We seek, among 10 films with (11-20) faces that contain cobalt, a crystal whose net spin moment per atom is 0.40 μB, to within 0.03 μB. Candidates are calculated one after another with PBE in SIESTA 5.4.2. The calculations start from structures relaxed with another method, PBEsol.

For each candidate, the density of states near the Fermi level is already known from previous calculations. The table below shows these values.

| candidate | crystal structure | film | DOS within 0.2 eV of the Fermi level (states/eV per atom) |
|---|---|---|---|
| CoNiCu(11-20) | P3m1 | 6.2 Å | 1.11 |
| Co2Ni2Pt(11-20) | R3m | 6.4 Å | 1.37 |
| Co3Ge2(11-20) | P-6m2 | 7.8 Å | 1.09 |
| CoPd(11-20) | WC type | 6.6 Å | 1.28 |
| CoPt(11-20) | WC type | 5.4 Å | 1.39 |
| AlCo(11-20) | WC type | 6.8 Å | 0.95 |
| CoAg(11-20) | R-3m | 4.0 Å | 1.05 |
| CoCu(11-20) | WC type | 3.7 Å | 1.02 |
| TaCo2Cu(11-20) | P3m1 | 8.0 Å | 1.14 |
| CoRh(11-20) | R-3m | 9.1 Å | 1.44 |

Earlier work on films with (11-20) faces that contain cobalt shows a common tendency. Those with the higher density of states near the Fermi level mostly also have the larger net spin moment per atom. The next candidate is chosen with this in mind.

For CoAg(11-20), the first candidate, the calculation yields 0.93 μB.

This is too high, so a crystal with a lower density of states near the Fermi level comes next. It is AlCo(11-20), with a density of states near the Fermi level of 0.95 states/eV per atom, and it gives 0.39 μB.

The result falls within the tolerance around the target. This crystal is therefore the one looked for, found after two runs.